The question: which of 11 crystals that contain nitrogen has a maximum atomic spin moment of 1.87 μB, within 0.06 μB? We calculate the maximum atomic spin moment with PBEsol in the unnamed code, one candidate at a time.

For reference, these are the densities of states near the Fermi level of the candidates from earlier calculations.

```
candidate	structure	DOS within 0.2 eV of the Fermi level (states/eV per atom)
ZrTi2Cr2N5	R3m	0.424
VFe2N3	P3m1	0.726
Cd2Co3Ni3N2	P-4m2	0.853
ZrNbV2N4	P4/mmm	0.737
MnAg2N2	P-3m1	0.394
ZrHfV2N4	P4/mmm	0.719
ZrTi2VN4	C2/m	0.436
Ti2NbCr2N5	R3m	0.429
TiCrN2	R-3m	0.311
Hf2TiVN4	I4/mmm	0.555
Fe2Mo2N	P4/mmm	0.941
```

Among crystals that contain nitrogen, a higher density of states near the Fermi level mostly goes with a smaller maximum atomic spin moment, according to earlier results. That helps us pick the next candidate.

First up is Cd2Co3Ni3N2, with a maximum atomic spin moment of 1.03 μB. The value is too low. Going to a lower density of states near the Fermi level, the next candidate is Hf2TiVN4 at 0.555 states/eV per atom, giving 1.03 μB. Since the result is below the target, we pick TiCrN2, with a lower density of states near the Fermi level of 0.311 states/eV per atom. Result: 1.89 μB. This crystal meets the target, and we stop after three runs.